To find at which strain along [010] under uniaxial stress the density of PdPtGe2 (P2_1/m) comes to 11.001 g/cm³, within 0.008 g/cm³, we ran calculations with PET-OMat-S in UPET. Only the settings -3, -1.5, 0, +1.5 and +3 % can be used for the calculations.

A first run at 0 % gives 11.065 g/cm³. The value so far is too high. Since stretching a crystal usually lowers its density, the next run moves to +1.5 %, which gives 11.025 g/cm³. A linear estimate from the last two runs puts the target at about +2.4 %. We run the nearest available setting, +3 %, and get 10.983 g/cm³. Since +1.5 % and +3 % are adjacent settings and their results enclose 11.001 g/cm³ without meeting the tolerance, no setting satisfies the search. The nearest result, 10.983 g/cm³, belongs to +3 %. Linear interpolation between the two results suggests about +2.4 % for 11.001 g/cm³.